Picking one of the crystals that contain scandium by its effective hole mass

I looked for a crystal among 9 crystals that contain scandium whose effective hole mass is 1.2 mₑ to within 0.1 mₑ, computing one at a time with LDA in VASP 6.6.1. Relaxation was done separately, with PBEsol.

Each candidate's band gap, from earlier calculations:

```json
[
  {"candidate": "ScAlO3 (cubic perovskite)", "band gap (eV)": 1.39},
  {"candidate": "ScAgSe2 (R3m)", "band gap (eV)": 0.59},
  {"candidate": "ScInN2 (Pm)", "band gap (eV)": 1.38},
  {"candidate": "LaLuSc2O6 (R32)", "band gap (eV)": 3.69},
  {"candidate": "YSc2In2N5 (P1)", "band gap (eV)": 1.35},
  {"candidate": "Sc3AlInN5 (Imm2)", "band gap (eV)": 0.96},
  {"candidate": "ScInN2 (P-3m1)", "band gap (eV)": 0.58},
  {"candidate": "ScInN2 (P2/m)", "band gap (eV)": 1.48},
  {"candidate": "LaScBe2O5 (Cc)", "band gap (eV)": 4.17}
]
```

The choice uses a trend from earlier results for crystals that contain scandium: where the band gap is larger, the effective hole mass is mostly larger too. Starting with ScInN2 (P-3m1): 0.4 mₑ. As the value fell short of the target, LaScBe2O5, whose band gap is larger at 4.17 eV, was calculated next and gave 1.2 mₑ. So this one matches 1.2 mₑ, and the search ends here.